The question was which of 9 crystals that contain hafnium has a density of states near the Fermi level of 1.0 states/eV per atom, within 0.1 states/eV per atom. I calculated the density of states near the Fermi level one candidate at a time with LDA in GPAW 26.7.0. Before these calculations, I relaxed the structures with PBEsol. For guidance I had the mean atomic mass of all candidates already, as in this table.

| candidate | structure | mean atomic mass (u) |
|---|---|---|
| HfGa2Co2 | I4/mmm | 87.16 |
| HfSnS4 | Cmmm | 70.91 |
| YHfCu2Si4 | P4mm | 63.35 |
| HfTiSi4 | Amm2 | 56.45 |
| Hf3Pt | P6_3/mmc | 182.64 |
| HfTaC2 | P4/mmm | 95.87 |
| HfCo3 | Cu3Au type | 88.82 |
| Hf4In2CN | P-3m1 | 121.20 |
| LaHfCoAu | Amm2 | 143.33 |

For crystals that contain hafnium, previous results suggest that the mean atomic mass and the density of states near the Fermi level mostly rise together. Candidates with a higher mean atomic mass should therefore have a higher density of states near the Fermi level, and I chose on that basis.

Starting with HfTaC2, I got a density of states near the Fermi level of 0.3 states/eV per atom.

That is too low, so the next candidate needed a higher mean atomic mass: LaHfCoAu, with 143.33 u. It gave 0.8 states/eV per atom.

With the result too low, Hf3Pt came next because of its higher mean atomic mass (182.64 u). It gave 1.0 states/eV per atom.

The target is met by Hf3Pt, with 1.0 states/eV per atom, and the search needed three runs.